### Step by step: reaching a chosen density in TiW (Cmmm) by changing the biaxial strain in the (010) plane

At which biaxial strain in the (010) plane does the density of TiW (Cmmm) reach 12.051 g/cm³, within 0.010 g/cm³? We answer this with calculations using PET-OMAD-S in UPET. Runs are available at 0, +1, +2 and +3 % and at no other settings.

To begin, we try 0 %. The result is 12.316 g/cm³. A value that is too high can be corrected with some basic physics: stretching a crystal usually lowers its density. So we move to +2 %. This gives 12.134 g/cm³. A linear estimate from the last two runs points to about +2.9 %. The nearest setting available is +3 %, and there the result is 12.049 g/cm³. That result is close enough to 12.051 g/cm³, and we can stop.